## A search over the biaxial strain in the (0001) plane for a target band gap of AlSb (wurtzite)

This search targets a band gap of 0.64 eV (within 0.02 eV) for AlSb (wurtzite) by varying the biaxial strain in the (0001) plane. All runs use AM05 in Elk 10.4.9. The structures used here had been relaxed beforehand with LDA, a different method. For this question I was limited to 0, +0.75, +1.5 and +2.25 %.

I begin at 0 %, where I find 1.04 eV.

I began at an extreme of the setting range and obtained a value above the target. That left settings on one side only, and I continued with +1.5 %, which yielded 0.83 eV.

A linear estimate from the last two points gives about +2.86 %. I therefore run at +2.25 %, the nearest available setting, and get 0.65 eV.

This matches the target of 0.64 eV within the tolerance, so I stopped the search after three runs.